### Strain normal to the plane of NiPd (WC type) as a function of biaxial strain in the (10-10) plane

The question is which biaxial strain in the (10-10) plane brings the strain normal to the plane of NiPd (WC type) to 1.74 %, within 0.20 %. It is answered by PBE calculations carried out with VASP. Runs are available at -1.5, -0.75, +0.75 and +1.5 % and at no intermediate or further settings.

At +0.75 %, the first calculation gives −0.82 %. The result so far is too low. Since a crystal that is stretched in a plane usually gets thinner across it, the next run used −0.75 %, which gave 0.87 %. The straight line through the two most recent results crosses the target at about −1.52 %. At −1.5 %, the nearest setting available, the result is 1.79 %. This is within the tolerance, so the search ends after three runs.

The runs described above are listed in the following table in order of execution.

| strain (%) | normal strain (%) |
|---|---|
| 0.75 | −0.82 |
| −0.75 | 0.87 |
| −1.5 | 1.79 |